NbAsP (Cm): formation energy against share of Nb replaced by Ta

At what share of Nb replaced by Ta does the formation energy of NbAsP (Cm) reach -0.5867 eV/atom, within 0.0010 eV/atom? To be settled by PBE calculations in CP2K 2026.2. Only 0, 25, 50, 75 and 100 % can be run, and nothing else is available.

First run at 75 %: -0.5892 eV/atom. The value is too low, but a single run gives no direction. Tried 50 % next and got -0.6015 eV/atom. The value moved the wrong way. Switched to the opposite side, 100 %, which gives -0.5865 eV/atom. This is close enough to -0.5867 eV/atom, so the search ends here, after three runs. An interpolation between the runs puts the exact value of -0.5867 eV/atom at about 98.1 %.